The target is a band gap of 2.45 eV, with a tolerance of 0.10 eV. There are 12 crystals that contain sulfur to choose from. Each band gap comes from an rVV10 calculation in Quantum ESPRESSO. The structures used here come from an earlier relaxation with PBEsol.

The mean atomic masses of all candidates are known in advance. They are shown below.

\begin{tabular}{lr}
\hline
candidate & mean atomic mass (u) \\
\hline
Bi4SeS (Pc) & 158 \\
KLaS2 (R-3m) & 61 \\
Al2S3 (R-3c) & 30 \\
LiZnPS4 (I-4) & 33 \\
MgS (wurtzite) & 28 \\
BiTeS (C2/m) & 123 \\
MgS (zinc blende) & 28 \\
Cd2SeS (P3m1) & 84 \\
ZnHgSeS (P3m1) & 94 \\
Ge4SnTeS4 (R3m) & 67 \\
Zn3HgTe3S (P3m1) & 101 \\
LiCdPS4 (I-4) & 40 \\
\hline
\end{tabular}

Among crystals that contain sulfur, a higher mean atomic mass usually goes with a smaller band gap. The search uses this to pick the next candidate. For Zn3HgTe3S, the first candidate, the band gap is 0.00 eV. The result is below the target. The next candidate should have a lower mean atomic mass. That is Al2S3, at 30 u, which gives 2.51 eV. The search is complete after two runs. This crystal meets the target.